### A computational search of films with (11-20) faces for a specified net spin moment per atom

Which of 10 films with (11-20) faces has a net spin moment per atom of 0.67 μB, within 0.01 μB? We calculate the net spin moment per atom one candidate at a time with r2SCAN in the unnamed plane-wave code. For each candidate, the density of states near the Fermi level is known from earlier calculations and is listed below.

```json
[
  {"candidate": "Ni4PdPt2(11-20)", "crystal structure": "R3m", "film": "5.3 Å", "DOS within 0.2 eV of the Fermi level (states/eV per atom)": 0.68},
  {"candidate": "Zr2Ti3V10C10(11-20)", "crystal structure": "–", "film": "7 Å, Zr at the surface", "DOS within 0.2 eV of the Fermi level (states/eV per atom)": 0.43},
  {"candidate": "Ti3Al3Cu3Ir(11-20)", "crystal structure": "–", "film": "8 Å, Ti at the surface", "DOS within 0.2 eV of the Fermi level (states/eV per atom)": 0.63},
  {"candidate": "Ba3Ni3Cl4F14(11-20)", "crystal structure": "–", "film": "11 Å, Cl at the surface", "DOS within 0.2 eV of the Fermi level (states/eV per atom)": 0.20},
  {"candidate": "Ba3Ni3Br4F14(11-20)", "crystal structure": "–", "film": "11 Å, Br at the surface", "DOS within 0.2 eV of the Fermi level (states/eV per atom)": 0.33},
  {"candidate": "Ti3V10Mo2C10(11-20)", "crystal structure": "–", "film": "7 Å, Mo at the surface", "DOS within 0.2 eV of the Fermi level (states/eV per atom)": 0.53},
  {"candidate": "Ti3V10Cr2C10(11-20)", "crystal structure": "–", "film": "7 Å, Cr at the surface", "DOS within 0.2 eV of the Fermi level (states/eV per atom)": 0.53},
  {"candidate": "La2CoCuO6(11-20)", "crystal structure": "R-3", "film": "5.5 Å", "DOS within 0.2 eV of the Fermi level (states/eV per atom)": 0.16},
  {"candidate": "Zr3VW2C6(11-20)", "crystal structure": "–", "film": "9 Å, V at the surface", "DOS within 0.2 eV of the Fermi level (states/eV per atom)": 0.26},
  {"candidate": "NbVC2(11-20)", "crystal structure": "P-6m2", "film": "5.9 Å", "DOS within 0.2 eV of the Fermi level (states/eV per atom)": 0.47}
]
```

Guided by earlier results for films with (11-20) faces, in which the net spin moment per atom is mostly larger where the density of states near the Fermi level is higher, the search proceeds accordingly.

The search begins with Ti3Al3Cu3Ir(11-20). Its calculated net spin moment per atom is 0.24 μB. Too low: the next candidate needs a higher density of states near the Fermi level. Ni4PdPt2(11-20), at 0.68 states/eV per atom, yields 0.67 μB. The search concludes with this crystal, which matches the target.